The question is at which biaxial strain in the (0001) plane the mean nearest-neighbour distance of AlInP2 (R3m) reaches 2.4479 Å, within 0.0010 Å. I answer it with PET-OMat-S calculations in UPET. The available runs cover -2, -1, 0, +1 and +2 %, with nothing in between.

The first run, at 0 %, gives 2.4413 Å. The value so far is too low. Since stretching a crystal usually moves its atoms apart, I move to +2 %, which gives 2.4561 Å. A straight line through the last two runs reaches the target at about +0.9 %. The nearest setting available is +1 %, and it gives 2.4486 Å. That is within the tolerance, and the search stops here.